Among 13 crystals of space group Cmm2, one is to be found whose transverse speed of sound equals 3.5 km/s within a tolerance of 0.1 km/s. The candidates are calculated one after another, with PET-OMat-S in UPET 0.3.1.

For each candidate, the volume per atom has been calculated previously. These values are collected in the table.

| candidate | volume per atom (Å³) |
|---|---|
| TaAgW2 | 16.96 |
| ZrFe3Mo3Ge6 | 15.51 |
| Mg3Zn3Cd2S8 | 22.68 |
| ZrFe3Mo3Sn6 | 18.40 |
| ZrHfTaNbO8 | 12.63 |
| Mg3Zn3Cd2Te8 | 33.03 |
| Hf2NbAlO8 | 11.73 |
| Si3Ge2SnC2 | 16.72 |
| Hf2NbFeO8 | 12.17 |
| TaNb2VO8 | 12.11 |
| Si5GeSn2 | 24.24 |
| ZrFe3Mo3Si6 | 14.35 |
| TiTaW2 | 16.79 |

The selection is guided by earlier results for crystals of space group Cmm2, in which a larger volume per atom mostly accompanies a lower transverse speed of sound.

A first calculation is made for Mg3Zn3Cd2Te8, giving 1.8 km/s. This is too low, so a crystal with a smaller volume per atom is taken next: ZrFe3Mo3Sn6, whose volume per atom is 18.40 Å³. It gives 2.8 km/s. The value lies below the target. A candidate with a smaller volume per atom is therefore needed, and ZrHfTaNbO8, with 12.63 Å³, is calculated, giving 3.2 km/s. As the result is too low, TaNb2VO8 is taken next, its volume per atom of 12.11 Å³ being smaller. The calculation gives 3.5 km/s. Since the target of 3.5 km/s is met within the tolerance, this crystal is taken as the answer.